### Search across crystals of space group P422 for a given volume per atom

The aim is to find, among 10 crystals of space group P422, one with a volume per atom of 23.53 Å³ within 0.80 Å³. Candidates are calculated one by one using PBE in CP2K 2026.2.

The candidates, with their known values of mean atomic mass, are as follows.

\begin{tabular}{lr}
\hline
candidate & mean atomic mass (u) \\
\hline
TaWS8 & 62.1 \\
TaWTe8 & 138.6 \\
ZrHfGe2O8 & 45.2 \\
TaWSe8 & 99.7 \\
ZrHfNb2O8 & 48.6 \\
Al8Cu2PtIr & 60.9 \\
TiWTe8 & 125.3 \\
HfTi2GeO8 & 39.6 \\
NiPtRh2Pb8 & 176.4 \\
WSnTe8 & 132.3 \\
\hline
\end{tabular}

Earlier results for crystals of space group P422 show that those with a higher mean atomic mass mostly have a larger volume per atom, and this guides the choice of the next candidate. For the first candidate, TiWTe8, the result is 30.53 Å³. Since the value is too high, TaWSe8 is tried next because of its lower mean atomic mass of 99.7 u. Its result is 23.26 Å³. That matches the target within the tolerance, and the search stops.